At which biaxial strain in the (0001) plane does the minimum direct gap of CaMgTe2 (P3m1) reach 3.3 eV, within 0.1 eV? I answered this with PBE0@PBE calculations in GPAW 26.7.0. The crystal structures were relaxed with PBEsol before these calculations. The only settings available for runs are 0, +1.2, +2.4 and +3.6 %.

First run: 0 %, result 3.8 eV. The next run uses +1.2 % and gives 3.7 eV. I chose it because the first run, made at the extreme setting, gave a result that was too high, so only settings on one side were left. Right direction, not far enough yet. Next is +2.4 %, giving 3.5 eV. A straight line through the last two runs reaches the target at about +3.6 %. The nearest setting available is +3.6 %, which gives 3.3 eV. The target of 3.3 eV is met within the tolerance, and the search stops.